# Setting the biaxial strain in the (100) plane to reach a wanted mean nearest-neighbour distance for Ti2NbN3 (Immm)

We want the biaxial strain in the (100) plane that brings the mean nearest-neighbour distance of Ti2NbN3 (Immm) to 2.1237 Å, with a tolerance of 0.0010 Å. To find it, we run calculations with PET-MAD-S 1.6 in UPET at several settings. For this exercise, a calculation can be done at -2, -1, 0, +1 and +2 %, but not in between or beyond these values.

We start at 0 %. The result is 2.1145 Å. The value so far is too low. Since stretching a crystal usually moves its atoms apart, the next setting should be +2 %. It gives 2.1267 Å.

With the target between the values at 0 % and +2 %, we choose +1 % next. This gives 2.1204 Å. Here the search runs out of settings. Between the neighbours +1 % and +2 % the result passes through 2.1237 Å, but neither lands within the tolerance. We report +2 % as the closest, with 2.1267 Å, and note that a straight line between the two results meets the target at about +1.5 %.